I look among 12 crystals of space group P6/mmm that contain boron for one with a density of states near the Fermi level of 0.14 states/eV per atom, to within 0.02 states/eV per atom. Each candidate is calculated in turn with PBEsol in FLEUR MaX-R8.1. Before these calculations I had relaxed all crystal structures with r2SCAN.

The mean atomic mass is already known for every candidate:

```
candidate  mean atomic mass (u)
VB2                        24.2
NbB2                       38.2
TiB2                       23.2
ScB2                       22.2
ZrB2                       37.6
HfB2                       66.7
TaB2                       67.5
LaRh3B2                    78.2
LuOs3B2                   127.9
WB2                        68.5
LaIr3B2                   122.9
AlB2                       16.2
```

In earlier results for crystals of space group P6/mmm that contain boron, mean atomic masses and densities of states near the Fermi level mostly rise together, a higher mean atomic mass with a higher density of states near the Fermi level. That guides which candidate I try.

I start with TaB2: 0.34 states/eV per atom. Too high, so next a crystal with a lower mean atomic mass: ScB2, at 22.2 u. It gives 0.31 states/eV per atom. Since the value is too high, I pick AlB2, whose mean atomic mass is lower at 16.2 u. Result: 0.12 states/eV per atom. This is the crystal I was looking for, and the search ends after three runs.